**Finding the pressure at which CoNiRuSi6 (P3m1) reaches a target change in volume per atom**

Here the pressure is varied until the change in volume per atom of CoNiRuSi6 (P3m1) comes to -9.47 %, allowing 0.30 % either way. Each run is a PBE calculation in GPAW. Runs can be set up at 5, 10, 15 and 20 GPa, but not at any setting other than these.

The first calculation is at 5 GPa and yields -2.97 %. The first run used a setting at one end of the range, and its value came out too high. That leaves only the settings on one side, so the next run uses 15 GPa. It gives -7.52 %. A straight line through the last two runs reaches the target at about 19.3 GPa. The nearest available setting is 20 GPa, which gives -9.39 %. That falls within the tolerance around the target, which ends the search.